For ZrHfO4 (P-4m2) we seek the biaxial strain in the (001) plane that brings its band gap to 4.14 eV, allowing a tolerance of 0.02 eV. The calculations are run with PBE in Elk. It should be borne in mind that the atomic positions and cell shapes come from a prior relaxation with PBEsol. Only the settings 0, +0.5, +1 and +1.5 % can be computed. Intermediate values are not available.

We begin at 0 % and obtain 4.27 eV. The opening run, at an extreme setting, gave too high a value. That leaves settings on a single side. Next is +0.5 %, with a result of 4.20 eV. A linear estimate from the last two runs puts the target at roughly +0.93 %. The nearest setting we can use is +1 %, and there the result is 4.10 eV. No available setting meets the tolerance. The target, 4.14 eV, falls between the results at the neighbouring settings +0.5 % and +1 %, and the nearer of them is +1 %, giving 4.10 eV. Interpolating linearly between the two, we would reach the target at roughly +0.80 %.